For K2SnCl6 (P4/mnc), I need the biaxial strain in the (001) plane that brings the volume per atom to 31.08 Å³, within 0.06 Å³. The runs use PBE in CP2K 2026.2. Only 0, +1.2, +2.4 and +3.6 % can be computed, so I stay with those.

I start at 0 %. It gives 30.30 Å³. Current result: too low. Because stretching a crystal usually gives it more volume, the next setting is +2.4 %. It gives 31.11 Å³. That is within the tolerance, so I stop here.